Effect of biaxial strain in the (001) plane on the density of FeCoNi2 (Pmma)

This section determines, by PBEsol calculations in VASP, the biaxial strain in the (001) plane for which the density of FeCoNi2 (Pmma) is 9.330 g/cm³, within 0.020 g/cm³. The setting can take only the values -1.6, -0.8, 0, +0.8 and +1.6 %, and no others are available for calculation.

A first calculation at 0 % gives a value of 9.136 g/cm³.

At this stage the result was too low. It is known that stretching a crystal usually lowers its density. Accordingly, the search moved to -0.8 %, where the calculated value was 9.231 g/cm³.

A linear estimate from the last two runs places the target near -1.63 %. The closest available setting is -1.6 %, which gives 9.321 g/cm³.

As this is within the tolerance of the target value, no further runs were made. The search required three runs.